The question for Ti3SiC2 (P6_3/mmc) is which pressure gives a mean nearest-neighbour distance of 2.1982 Å within 0.0010 Å. Runs with r2SCAN in VASP settle it. Calculations can be done at 0, 1.5, 3 and 6 GPa only, which sets the resolution of the answer.

The search begins at 0 GPa, which gives 2.2080 Å.

The value so far is too high. Since pressure usually brings the atoms closer together, the next run moves to 1.5 GPa. It gives 2.2030 Å.

A linear estimate from the last two runs puts the target near 2.9 GPa. We run at 3 GPa, the closest available setting, and obtain 2.1982 Å.

The result is close enough to 2.1982 Å, and no further runs are needed.